The search seeks, among 12 crystals of three elements, one with a minimum direct gap of 3.240 eV to within 0.200 eV, calculating each candidate in turn with PBEsol+D3(BJ) in GPAW 26.7.0. Structural relaxation preceded the calculations and was done with PBE.

Known values of mean atomic mass for the candidates are as follows.

| candidate | structure | mean atomic mass (u) |
|---|---|---|
| Cs2SnI6 | Fm-3m | 127.3 |
| KAuF4 | I4/mcm | 52.0 |
| MgSiO3 | C2/c | 20.1 |
| Si2GeN4 | Cc | 26.4 |
| Cs2HF | R-3m | 71.5 |
| CeAg2As2 | P-3m1 | 101.1 |
| SrMgCl4 | Cmc2_1 | 42.3 |
| LiInSe2 | Pna2_1 | 69.9 |
| Na4SnS4 | P-42_1c | 37.7 |
| SrMg2As2 | P-3m1 | 57.2 |
| MgSiP2 | Pna2_1 | 28.6 |
| AlCuSe2 | I-42d | 62.1 |

Earlier results for crystals of three elements show that those with a higher mean atomic mass mostly have a smaller minimum direct gap, which guides the choice of candidates.

Calculation begins with MgSiO3, whose minimum direct gap is 4.560 eV. The value is too high. KAuF4 is calculated next, because its mean atomic mass of 52.0 u is higher. The result is 2.358 eV. The last two results, joined by a straight line, point to a mean atomic mass near 39.2 u. Among those left, Na4SnS4 at 37.7 u is closest, and it gives 1.968 eV. The value for Na4SnS4 runs against the expected trend, and mean atomic mass alone does not determine the outcome. To raise the result, Si2GeN4, with a lower mean atomic mass of 26.4 u, is calculated next: 3.259 eV. The search ends here, as this crystal fulfils the requirement.